For LaS (rock salt), the question is which share of S replaced by Se brings the lattice parameter a to 5.971 Å, within 0.010 Å. Runs with PBEsol in the unnamed code settle it. We are restricted to the settings 0, 25, 50, 75 and 100 %, since these are the only ones for which calculations can be run.

We begin at 100 % and obtain 6.020 Å.

The first run used a setting at one end of the available range, and its value came out too high. Only the settings on one side of it therefore remain, and the next is 75 %, which gives 5.969 Å.

This lies within the tolerance of the target, so the search ends after two runs.

An interpolation between the runs places the exact value of 5.971 Å at about 76.0 %.